The problem is to find which of 9 crystals of three elements has a minimum direct gap of 5.33 eV, within 0.10 eV. The minimum direct gap is calculated with r2SCANh in VASP, for one candidate at a time. The crystal structures used here had previously been relaxed with PBE.

For all candidates, the mean atomic mass is known in advance. The values are as follows.

```
candidate         structure  mean atomic mass (u)
TiPtGe         half-Heusler                   105
Al3Sb2As               Imm2                    67
Pb2SeS                 C2/m                   131
SnSiO4                 P6_3                    35
Al4SbAs3                R3m                    57
SrTiO3     cubic perovskite                    37
In3AsP2                Imm2                    80
TiSiO4               P6_3mc                    23
SiGeO4              P-42_1m                    27
```

Earlier results for crystals of three elements show that those with a higher mean atomic mass mostly have a smaller minimum direct gap. This guides the choice of the next candidate.

Starting with Pb2SeS, we obtain 1.10 eV. This is too low, so a crystal with a lower mean atomic mass is taken next: SnSiO4, with a mean atomic mass of 35 u. It gives 4.52 eV. The result falls short of the target. We therefore turn to TiSiO4, whose mean atomic mass is lower at 23 u, and obtain 5.36 eV. This meets the requirement, and the search is complete after three runs.